There are 11 crystals that contain gallium to choose from. We want one with a band gap of 0.680 eV, give or take 0.100 eV. Each candidate is calculated in turn with PBE+D3 in ABINIT. The atom positions and cell shapes come from an earlier relaxation with PBE. The mean atomic mass of every candidate is already known. The table lists it.

```
candidate     structure  mean atomic mass (u)
AlGaIn2Sb4           Pm                101.67
GaAgO2         P6_3/mmc                 52.40
Ga2CS              P3m1                 45.88
AlGa3O6              Cm                 33.21
Al3GaO6             R-3                 24.67
AlGaIn2As2P2         Pm                 67.27
Ga3InAs4           P3m1                 77.96
AlGaIn2N4            Pm                 47.80
GaAlP2              R3m                 39.66
Ga3InN4            P3m1                 47.50
Al2GaN3            P3m1                 27.62
```

The choice follows a trend seen in earlier results for crystals that contain gallium. In these crystals, the band gap mostly falls as the mean atomic mass rises. A higher mean atomic mass usually means a smaller band gap.

The first candidate is Al3GaO6. Its band gap comes out at 4.480 eV. That is too high. So the next crystal should have a higher mean atomic mass. We pick Ga3InAs4, with 77.96 u. It gives 0.000 eV. Fitting a straight line to the last two results gives a mean atomic mass of about 69.87 u. So AlGaIn2As2P2 is next, at 67.27 u. Its result is 0.448 eV. Too low. AlGaIn2N4 has a lower mean atomic mass, namely 47.80 u, so it comes next. It gives 0.840 eV. A linear estimate puts the ideal mean atomic mass at about 55.75 u. Among those left, GaAgO2 is nearest with 52.40 u. It gives 0.587 eV. That is close enough to 0.680 eV. The search among the crystals ends here.